How to screen crystals of three elements for a target longitudinal speed of sound

This search goes through 13 crystals of three elements to find one with a longitudinal speed of sound of 6.091 km/s, within 0.200 km/s. The longitudinal speed of sound is calculated with PET-OMat-S in UPET, one candidate at a time. From earlier calculations we already know the volume per atom of each candidate. The table lists them.

| candidate | volume per atom (Å³) |
|---|---|
| PdPtTe2 (P-3m1) | 22.2 |
| AlGa5N6 (Cm) | 11.6 |
| GaIn2As3 (P3m1) | 27.8 |
| Pb6SeS5 (C2/m) | 27.6 |
| ScGa2N3 (P3m1) | 12.7 |
| Li4AgCl5 (Immm) | 18.3 |
| VWO4 (Pnc2) | 11.4 |
| InNi2Sb (Immm) | 16.3 |
| Pd6SiGe2 (P-6) | 15.2 |
| Zn4TeSe3 (Pm-3m) | 20.8 |
| Co3IrW2 (R-3m) | 12.9 |
| CsK3Cl4 (R-3m) | 35.2 |
| TaSi7C8 (P3m1) | 11.0 |

Among crystals of three elements, those with a larger volume per atom have mostly shown a lower longitudinal speed of sound in earlier results. That rule guides the choice here.

First on the list is CsK3Cl4, which gives a longitudinal speed of sound of 3.328 km/s. That falls short, so the next candidate is PdPtTe2, with a smaller volume per atom of 22.2 Å³. Its result is 3.418 km/s. This is too low, so a crystal with a smaller volume per atom is taken next: VWO4, with 11.4 Å³. It gives 6.124 km/s. That value is close enough to the target of 6.091 km/s, and this crystal is the one the search was after. It took three runs.